Search for a target formation energy among crystals of space group Amm2

We looked for a formation energy of −0.4714 eV/atom, within 0.1000 eV/atom, among 15 crystals of space group Amm2. One candidate at a time was calculated with MACE-MPA-0 in MACE 0.3.16. The table below lists the mean nearest-neighbour distance of each candidate, taken from earlier calculations.

| candidate | mean nearest-neighbour distance (Å) |
|---|---|
| CaMgTi4O8 | 2.059 |
| Hf4ZnCdO10 | 2.043 |
| Ti3VCN3 | 2.080 |
| Ca2ZrSnO6 | 2.077 |
| Mg3CdO4 | 2.006 |
| Mn3Au3Sn2 | 2.799 |
| Mn3Cu3Sn2 | 2.642 |
| NiPdGe | 2.415 |
| Sr2ScNbO6 | 2.115 |
| WPN3 | 1.708 |
| Zn3AlPt3Sn | 2.611 |
| Cu4Hg2GeSnTe8 | 2.657 |
| Sr2ZrTiO6 | 2.115 |
| LiNbO3 | 1.895 |
| TaMoSi2Ge2 | 2.665 |

The search is guided by a trend seen in earlier results for crystals of space group Amm2. In these, a larger mean nearest-neighbour distance is mostly accompanied by a higher formation energy.

1. For the first candidate, Sr2ZrTiO6, the formation energy came out as −3.3066 eV/atom.
2. The value was too low. The next candidate, TaMoSi2Ge2, has a larger mean nearest-neighbour distance of 2.665 Å, and it gave −0.2782 eV/atom.
3. Drawing a straight line through the last two results gives a mean nearest-neighbour distance of about 2.630 Å for the target. We chose Mn3Cu3Sn2, at 2.642 Å, and obtained 0.0816 eV/atom.
4. For Mn3Cu3Sn2, the result went in the wrong direction. The mean nearest-neighbour distance alone therefore does not settle the outcome. To lower the result, the next candidate needed a smaller mean nearest-neighbour distance. NiPdGe, with 2.415 Å, gave −0.4030 eV/atom.

It is therefore the crystal that was looked for. The search required four runs.